Zn2Sn2AsP3 (C2): the biaxial strain in the (010) plane is sought at which the density equals 4.902 g/cm³ within 0.007 g/cm³. Runs use PBEsol in GPAW. Runs are available only at -1, 0, +1 and +2 %.

Run 1 at +1 % yields 4.810 g/cm³. The value is too low. Since stretching a crystal usually lowers its density, the next setting is 0 %, which gives 4.856 g/cm³. A straight line through the last two runs reaches the target at about -1.0 %. The nearest available setting, -1 %, gives 4.904 g/cm³. This is within tolerance. The search ends.